The aim is to find, among 8 crystals of space group R3m that contain carbon, a crystal with an elastic constant C11 of 169.39 GPa, allowing 7.00 GPa. Calculations with PET-MAD-S 1.6 in UPET 0.3.1 are done for one candidate after another.

Earlier calculations provide the formation energy for all of the candidates, summarised in the table that follows.

```json
[
  {"candidate": "Si4GeC5", "formation energy (eV/atom)": -0.1976},
  {"candidate": "NbVSiC", "formation energy (eV/atom)": -0.4923},
  {"candidate": "TiWC", "formation energy (eV/atom)": -0.5069},
  {"candidate": "HfTa2MoC4", "formation energy (eV/atom)": -0.6468},
  {"candidate": "Ti2V2WC5", "formation energy (eV/atom)": -0.6407},
  {"candidate": "Al4SiC2", "formation energy (eV/atom)": 0.1258},
  {"candidate": "TiTa3C3", "formation energy (eV/atom)": -0.7951},
  {"candidate": "NbSi4C5", "formation energy (eV/atom)": -0.1852}
]
```

Among crystals of space group R3m that contain carbon, a higher formation energy has mostly gone together with a lower elastic constant C11 in earlier results, and the search makes use of this.

For Ti2V2WC5, the first candidate, the calculated elastic constant C11 is 470.44 GPa.

As the value is too high, the next candidate should have a higher formation energy. For Al4SiC2, with 0.1258 eV/atom, the calculation gives 167.09 GPa.

That crystal meets the target within the tolerance, so the search concludes here, having taken two runs.